At what pressure does the Fermi velocity of AlRu2Mo (Heusler) come to 2.690 ×10⁵ m/s, within a tolerance of 0.009 ×10⁵ m/s? This is settled by calculations at the r2SCAN+rVV10 level in VASP. Calculations are, however, available only at 0, 3, 6 and 9 GPa, so the answer must be drawn from these settings alone.

A first calculation at 6 GPa produces 2.627 ×10⁵ m/s. To learn how the value responds, a second calculation is carried out at 0 GPa, the first having come out too low. It yields 2.507 ×10⁵ m/s. Drawing a straight line through the two most recent results, one expects the target at roughly 9.2 GPa. At 9 GPa, the nearest available setting, the value is 2.688 ×10⁵ m/s. This agrees with the target of 2.690 ×10⁵ m/s to within the tolerance, and the search ends after three runs.